Using PBEsol in GPAW, we searched for the biaxial strain in the (001) plane that brings the density of Ta (bcc) to 16.83 g/cm³, with a tolerance of 0.01 g/cm³. Only the settings 0, +0.5, +1 and +1.5 % were available for runs, and no values between them have been computed.

Our starting point was 0 %, where the calculation gave 16.96 g/cm³. Since stretching a crystal usually lowers its density, and the value found so far was too high, the search shifted to +0.5 %, where the result was 16.90 g/cm³. Drawing a straight line through the two most recent results puts the target near +1.08 %. We therefore chose +1 %, which is as close as the settings allow, and found 16.83 g/cm³. The result matches the target of 16.83 g/cm³ within the tolerance, and with three runs made the search was finished.

The following table gathers the runs covered so far and keeps them in the order in which they were done.

```
strain (%),density (g/cm³)
0,16.96
0.5,16.90
1,16.83
```